Which of 17 films with (010) faces that contain sulfur reaches an electron affinity of 4.579 eV, within 0.100 eV? To answer this, the electron affinity is computed with PBE in GPAW for one candidate at a time. Before these calculations, the crystal structures had been relaxed with a different method, PBEsol. The table below lists the band gap of each candidate, as known from earlier calculations.

```
candidate,crystal structure,film,band gap (eV)
ZnPbS2(010),Cm,3.7 Å,2.555
Al2GaInS6(010),Cm,3.7 Å,1.522
BiSI(010),Pnma,8.3 Å,1.915
Bi3SbTe3S3(010),Cm,6.3 Å,0.874
MgCd3Se2S2(010),Cm,4.2 Å,2.517
V2SO4(010),–,"12 Å, S at the surface",1.022
ZrTiS4(010),P2_1/m,5.5 Å,0.514
Hg2SeS(010),Cm,8.5 Å,0.959
NaBiS2(010),Fdd2,5.8 Å,1.024
ZnCd2SeS2(010),Imm2,6.1 Å,1.703
BaSnS2(010),P2_1/c,18.0 Å,1.723
Sn2TeS(010),Cm,4.3 Å,1.142
SnS(010),Pnma,4.0 Å,1.245
Mg2Zn2Te3S(010),Cm,8.5 Å,2.303
Sn2S3(010),Pnma,7.6 Å,1.674
PdSeS(010),P2_1/c,5.7 Å,0.540
Si2CSO(010),Cc,9.3 Å,2.048
```

For films with (010) faces that contain sulfur, a larger band gap has mostly been found together with a smaller electron affinity in earlier results. The search uses this to decide which candidate to calculate next. The first calculation, for Sn2TeS(010), yields 3.609 eV. With the last result too low, ZrTiS4(010) is chosen next for its smaller band gap of 0.514 eV. Its calculation gives 5.604 eV. Drawing a straight line through the two most recent results places the target near a band gap of 0.837 eV. The nearest remaining crystal is Bi3SbTe3S3(010), at 0.874 eV, which yields 3.893 eV. A straight line through the last two results puts the target at a band gap of about 0.730 eV. Of the remaining candidates, PdSeS(010) comes closest with 0.540 eV, and it gives 4.621 eV. At 4.621 eV, the value for PdSeS(010) satisfies the target of 4.579 eV, so the search stops here after four runs.